Using PBEsol in Quantum ESPRESSO, I looked for the strain along [111] under uniaxial stress that brings the phonon-limited electron mobility at 300 K across the stress of ZnTe (zinc blende) to 1416.24 cm²/(V s), to within 5.00 cm²/(V s). For the mobility, the bands were fitted to HSE06 in VASP, and the electron–phonon couplings come from a GGA in Quantum ESPRESSO. I should say that runs are possible at 0, +1, +2 and +3 % and at nothing in between.

Starting at +3 %, the result was 1319.08 cm²/(V s). The first run was at one end of the available settings, and its result came out too low. That leaves only the settings on one side, so the next run used +2 %, which gives 1360.52 cm²/(V s). A linear estimate from the last two runs gives about +0.7 %. The next run was therefore at +1 %, the nearest available setting, with a result of 1402.29 cm²/(V s). That step went the right way but not far enough, so the next run was at 0 %, further on. It gave 1419.72 cm²/(V s). With 1419.72 cm²/(V s) at 0 %, the target is met. In all, this took four runs.